We ask which of 9 films with (110) faces that contain nitrogen has a density of states near the Fermi level of 0.638 states/eV per atom, within 0.020 states/eV per atom. We compute the density of states near the Fermi level for one candidate at a time with PBE in GPAW.

Previous calculations provide the mean nearest-neighbour distance for all candidates. The table below collects them.

| candidate | crystal structure | film | mean nearest-neighbour distance (Å) |
|---|---|---|---|
| Ti2CN(110) | P4/mmm | 8.6 Å | 2.08 |
| V2CN(110) | P4/mmm | 8.3 Å | 2.00 |
| CoN(110) | zinc blende | 9.0 Å | 1.80 |
| ZrHfN2(110) | P4/mmm | 6.9 Å | 2.22 |
| TiN(110) | rock salt | 7.5 Å | 2.03 |
| HfNbCN(110) | P4/mmm | 4.5 Å | 2.16 |
| Ti2N(110) | I4_1/amd | 5.9 Å | 1.99 |
| HfN(110) | rock salt | 11.3 Å | 2.22 |
| WMoN2(110) | I4mm | 8.0 Å | 2.02 |

Earlier results for films with (110) faces that contain nitrogen show that a larger mean nearest-neighbour distance mostly goes with a lower density of states near the Fermi level. This trend guides the choice of candidates.

We compute Ti2CN(110) first and obtain 0.270 states/eV per atom. Since the value is below the target, we try CoN(110), with a smaller mean nearest-neighbour distance of 1.80 Å. This gives 0.630 states/eV per atom. With this result inside the tolerance, the search identifies this crystal and stops.